Goal: find which of 10 crystals of four elements has a minimum direct gap of 0.974 eV, within 0.100 eV. We calculate the minimum direct gap one candidate at a time with PBEsol in GPAW 26.7.0. All geometries had been relaxed with PBE before this step.

Known mean atomic mass values for the candidates:

| candidate | structure | mean atomic mass (u) |
|---|---|---|
| Al3Ga2InN6 | Cm | 34.9 |
| YAl2In3N6 | Cm | 47.6 |
| GeSnSb4Se8 | Cm | 93.6 |
| Sr3MgPtO6 | R-3c | 52.6 |
| ScSbTeS2 | Imm2 | 71.7 |
| ZnAg2SiSe4 | I-4 | 78.1 |
| Ba2SrTi3O9 | P3m1 | 43.3 |
| SrTiCu2Se4 | Ama2 | 72.3 |
| LiTi2BiO6 | Pmm2 | 40.8 |
| LuYAl2O6 | R3 | 41.4 |

For crystals of four elements, past results show mean atomic mass and minimum direct gap mostly moving in opposite directions: a higher mean atomic mass, a smaller minimum direct gap. That steers the search.

1. We started with ZnAg2SiSe4. Its minimum direct gap comes out at 0.658 eV.
2. Below target. Next is SrTiCu2Se4, with a lower mean atomic mass (72.3 u). Result: 1.000 eV.

This is the crystal we were looking for, found after two runs.